Worked problem: a target shear modulus among crystals of space group P3m1

The task is to find, among 9 crystals of space group P3m1, one with a shear modulus of 31 GPa within 1 GPa. Each candidate is calculated in turn with PBE in VASP.

Earlier calculations give the following values of volume per atom for the candidates.

| candidate | volume per atom (Å³) |
|---|---|
| HgSiAsN | 19.36 |
| Mg2ZnTe2S | 29.22 |
| SrZnAlSi2 | 22.59 |
| HgSiSbN | 22.27 |
| Ga3AsP2 | 21.77 |
| MgCoO2 | 12.04 |
| HgSiBiN | 23.76 |
| Al2GaSb2As | 27.87 |
| B2PN | 8.85 |

Guide for the choice: in earlier results for crystals of space group P3m1, the shear modulus is mostly lower where the volume per atom is larger.

First comes B2PN. Its shear modulus is 185 GPa. To bring the value down, Al2GaSb2As is taken next, since its volume per atom is larger (27.87 Å³). The result is 31 GPa. That matches the target of 31 GPa, and the search stops after two runs.